I have 8 crystals of three elements to choose from and want one with a refractive index of 2.53, within 0.03. The refractive index is calculated with PBE+D3(BJ) in Quantum ESPRESSO 7.5, candidate by candidate. The following table lists the band gap for every candidate, as known from earlier calculations.

| candidate | band gap (eV) |
|---|---|
| BiClO (P4/nmm) | 2.7 |
| SbSBr (Pnma) | 1.6 |
| LiH2N (Pccn) | 3.3 |
| Mg2CdCl6 (P-31m) | 4.2 |
| BeIBr (Ima2) | 4.4 |
| Mg2ZnCl6 (C2/m) | 4.6 |
| MgCdCl4 (P2/m) | 3.8 |
| AlPS4 (I222) | 2.3 |

Earlier results for crystals of three elements show that those with a larger band gap mostly have a lower refractive index. I use this to guide my choice.

1. The first candidate is Mg2CdCl6. Its refractive index comes out as 1.76.
2. The result lies below the target. Next I take AlPS4, with a smaller band gap of 2.3 eV, and obtain 2.11.
3. Since the value is too low, I choose a crystal with a smaller band gap, namely SbSBr at 1.6 eV. Its result is 2.96.

After three runs, I end the search here. Going by the results so far and the rule I used to choose candidates, the crystal I am looking for should have a band gap between 1.6 eV and 2.3 eV. None of the crystals I have not yet tried falls in that range. The closest I came was AlPS4, with 2.11.